Adjustment of the density of TiO2 (I4_1/amd) through the pressure

Runs at different values of the pressure were performed with PBEsol+U in Quantum ESPRESSO in order to bring the density of TiO2 (I4_1/amd) to 4.016 g/cm³, within 0.010 g/cm³. Runs are possible at 0, 4, 8 and 12 GPa only, and no other settings were considered.

A first run at 12 GPa gives 4.097 g/cm³. The last value was found to be too high. This points to the side of 8 GPa, because pressure raises the density, and a value of 4.017 g/cm³ was obtained with that setting. This result meets the target within the tolerance. The search was accordingly concluded, two runs having been made in all.